### Tuning the minimum direct gap of HfSi2N4 (R3m) by biaxial strain in the (11-20) plane

At which biaxial strain in the (11-20) plane does the minimum direct gap of HfSi2N4 (R3m) reach 2.39 eV, within 0.01 eV? PBEsol calculations in Quantum ESPRESSO answer this. The entries for this crystal cover -3, -2, -1 and 0 % and no other settings.

At -2 %, the starting point, the result is 2.29 eV. This is too low, and one run does not show which way to go, so a second run is made at -1 %. It gives 2.39 eV. This satisfies the tolerance. No more settings are tried.